### Biaxial strain in the (001) plane and the density of Sr3Ti2RuO9 (P4/mmm)

Problem: determine the biaxial strain in the (001) plane that gives Sr3Ti2RuO9 (P4/mmm) a density of 5.504 g/cm³ ± 0.009 g/cm³. Method: r2SCAN, as run in the unnamed plane-wave code. For this question, the available settings are 0, +0.75, +1.5 and +2.25 % only.

The search starts at 0 %. The result there is 5.568 g/cm³. The current value is too high, and stretching a crystal usually lowers its density. Accordingly, +1.5 % is chosen next. It gives 5.449 g/cm³. A straight line through the last two runs reaches the target at about +0.81 %. The nearest available setting is +0.75 %, which gives 5.508 g/cm³. The target is reached within the tolerance after three runs, and the search ends here.